# The minimum direct gap of RuO4 (C2/c) as a function of biaxial strain in the (001) plane

The aim here is to find the biaxial strain in the (001) plane at which the minimum direct gap of RuO4 (C2/c) reaches 4.89 eV, within 0.01 eV. The calculations use G0W0@PBEsol in VASP. All structures used here had first been relaxed with r2SCAN+D3(BJ). The settings available for the runs were -2, -1, 0, +1 and +2 %, and no others.

Our first run is at 0 %, and it comes out at 4.84 eV. The result falls short of the target, and one run gives no direction, so the next run is at +1 %. It gives 4.89 eV. The result is within the tolerance, so the search is complete after two runs in total.